Which of 8 crystals with the cubic perovskite structure has a lattice parameter a of 5.873 Å, within 0.080 Å? We answer this one candidate at a time. Each calculation uses r2SCAN in VASP 6.6.1.

The table below lists the known mean atomic mass of each candidate.

| candidate | mean atomic mass (u) |
|---|---|
| BaCuF3 | 51.57 |
| CaTaO3 | 53.80 |
| SnPbO3 | 74.78 |
| CsPbBr3 | 115.96 |
| ScAlO3 | 23.99 |
| TaClF3 | 54.68 |
| CsPbI3 | 144.16 |
| CsPbCl3 | 89.29 |

Earlier results for crystals with the cubic perovskite structure show a pattern. Those with a higher mean atomic mass mostly have a larger lattice parameter a. This guides the choice.

First candidate: TaClF3, with a lattice parameter a of 4.048 Å. Too low. The next candidate needs a higher mean atomic mass. We take CsPbBr3, at 115.96 u. The result is 5.917 Å. This crystal is the one we were looking for. The search ends.